Runs with r2SCAN in VASP 6.6.1 are made on 14 crystals of space group R3m that contain sulfur, one candidate at a time, to find one with a band gap of 0.491 eV to within 0.080 eV.

From earlier work, the formation energy of each candidate is as follows.

```
candidate   formation energy (eV/atom)
InCdSbS                          −0.45
CdHgS2                           −0.49
SnPbTeS                          −0.45
MgHg3Se2S2                       −0.54
MgZn4SeS4                        −1.08
HgS                              −0.19
In4CdSb4S                        −0.32
Zn2Cd2HgS5                       −0.71
MgZnCd2S4                        −1.03
ZnHgS2                           −0.55
Sn4Te3S5                         −0.32
Zn5Se2S3                         −0.92
RbS3Br                           −0.43
HfTeS                            −1.22
```

Previous results suggest that, for crystals of space group R3m that contain sulfur, the band gap is mostly smaller where the formation energy is higher. Candidates are picked with this in mind.

The first candidate is InCdSbS, and its band gap comes out as 0.000 eV. As the result is below the target, the next candidate should have a lower formation energy. ZnHgS2, at −0.55 eV/atom, comes out at 0.778 eV. A straight line through the last two results puts the target at a formation energy of about −0.51 eV/atom. Of those left, CdHgS2 (−0.49 eV/atom) is nearest, and it gives 0.497 eV. That matches the target of 0.491 eV. Search closed after three runs.